Question: at which pressure does the lattice parameter a of MnS (NiAs type) reach 3.1543 Å, within 0.0100 Å? Calculations with PBE in VASP answer it. Only the following settings are available: 0, 5, 10, 15 and 20 GPa.

Start at 0 GPa. Result: 3.5444 Å. Because pressure usually shortens the lattice parameters and the current value is too high, the next setting to try is 5 GPa. This yields 3.3943 Å. The last two runs define a straight line. It hits the target near 13.0 GPa. The run at 15 GPa, the nearest setting, gives 3.1923 Å. The last step went the right way but not far enough. The next run is at 20 GPa, further on. It gives 3.1554 Å. That meets the tolerance, and the search stops after four runs.

Below is every run from the text above, in the order of calculation.

```json
[
  {"pressure (GPa)": 0, "a (Å)": 3.5444},
  {"pressure (GPa)": 5, "a (Å)": 3.3943},
  {"pressure (GPa)": 15, "a (Å)": 3.1923},
  {"pressure (GPa)": 20, "a (Å)": 3.1554}
]
```